Which of 12 crystals of two elements has a longitudinal speed of sound of 5.1 km/s, within 0.1 km/s? The longitudinal speed of sound is calculated for one candidate at a time, with MEAM in LAMMPS 22 Jul 2025. Below, the mean nearest-neighbour distance of each candidate is given as found in earlier calculations.

| candidate | structure | mean nearest-neighbour distance (Å) |
|---|---|---|
| CoCu | Imma | 2.535 |
| AlN | NiAs type | 2.078 |
| Co5Pd3 | P-6m2 | 2.534 |
| Mn3Fe5 | Im-3m | 2.494 |
| FePd | NiAs type | 2.667 |
| NiCu3 | Cu3Au type | 2.539 |
| MnFe2 | CdI2 type | 2.482 |
| CuPd3 | Cu3Au type | 2.692 |
| CoCu | P4/nmm | 2.518 |
| Co2Ni | CdI2 type | 2.494 |
| MnCo3 | C2/m | 2.499 |
| Co2Cu | CdI2 type | 2.495 |

Earlier results indicate that, for crystals of two elements, the longitudinal speed of sound is mostly lower where the mean nearest-neighbour distance is larger. The choice of candidates follows this pattern.

The first candidate is Co2Ni, and its longitudinal speed of sound comes out as 6.1 km/s. Since the value is too high, we turn to NiCu3, with a larger mean nearest-neighbour distance of 2.539 Å. The result is 5.1 km/s. With this result, the search has found its crystal after two runs.